## Tuning the density of ScTlF4 (P4/mmm) by strain along [001] under uniaxial stress

I want to know at what strain along [001] under uniaxial stress the density of ScTlF4 (P4/mmm) comes to 4.973 g/cm³, within 0.006 g/cm³, and I determine this from PET-MAD-S 1.6 calculations run in UPET 0.3.1. Runs are available only at 0, +1, +2 and +3 %.

Starting point: 0 %, with a result of 5.056 g/cm³. Status: the value is too high. From physics, stretching a crystal usually lowers its density. I therefore ran +2 % next, which returned 4.970 g/cm³.

This is close enough to the target of 4.973 g/cm³, and the search ends after two runs. For exactly 4.973 g/cm³, interpolation between the runs gives roughly +1.93 %.